## Looking through films with (001) faces for the right electron affinity

In this example we search 13 films with (001) faces for one with an electron affinity of 3.8 eV, within 0.1 eV. Each candidate's electron affinity is calculated in turn with WC in GPAW. Before these calculations, the crystal structures were relaxed with a different method, PBEsol.

Before we begin, it helps to look at the band gap of each candidate, known from earlier calculations.

```
candidate      crystal structure                     film  band gap (eV)
Ti3Se2O4(001)                  –   7 Å, Se at the surface            0.5
TiO2(001)                      –    7 Å, O at the surface            1.4
ZnO(001)               rock salt                   12.8 Å            0.8
Sc2AlN3(001)                Immm                   18.3 Å            0.6
Si(001)                  diamond          9.5 Å, H-capped            1.3
HfO2(001)                 rutile                    8.0 Å            3.3
Na3PS4(001)                    –   14 Å, S at the surface            2.4
Ti3S2O4(001)                   –    7 Å, S at the surface            1.0
PbSe(001)                      –   9 Å, Pb at the surface            0.6
Ba2SnO4(001)                   –  13 Å, Ba at the surface            2.5
Sc3Al2N5(001)                  –  11 Å, Al at the surface            0.2
Na3PSeS3(001)                  –  14 Å, Se at the surface            2.1
Sn2PbSe3(001)                  –   9 Å, Sn at the surface            0.2
```

In earlier results for films with (001) faces, the band gap and the electron affinity mostly move in opposite directions, with a larger band gap going with a smaller electron affinity. This tells us which candidate to pick. We begin with HfO2(001), which gives an electron affinity of 1.9 eV. The result is below the target, so the next candidate should have a smaller band gap. We choose Na3PS4(001), with 2.4 eV, and get 3.3 eV. The last two results define a straight line that reaches the target at a band gap of about 2.1 eV. Na3PSeS3(001), with 2.1 eV, is the closest of the remaining crystals, and it gives 3.6 eV. That falls short of the target, so we choose a candidate with a smaller band gap, namely Si(001) at 1.3 eV. The calculation gives 3.7 eV. This lies within the tolerance, so we have found our crystal after four runs.